### Finding the biaxial strain in the (100) plane that gives In2Si2O7 (C2/m) a chosen band gap

The question now is at which biaxial strain in the (100) plane the band gap of In2Si2O7 (C2/m) reaches 2.62 eV, to within 0.01 eV. I answer it with PBE calculations in VASP. Keep in mind that the only settings I am able to compute are 0, +0.75, +1.5 and +2.25 %.

The first run, at 0 %, gives 2.69 eV.

My first run used a setting at one end of the range, and the value came out too high. That leaves settings on one side only, so I try +1.5 % next, which gives 2.53 eV.

The linear estimate from the last two runs is about +0.66 %. The nearest setting I can use is +0.75 %, and there I obtain 2.62 eV.

The result lies within the tolerance of the target, so I am done after three runs.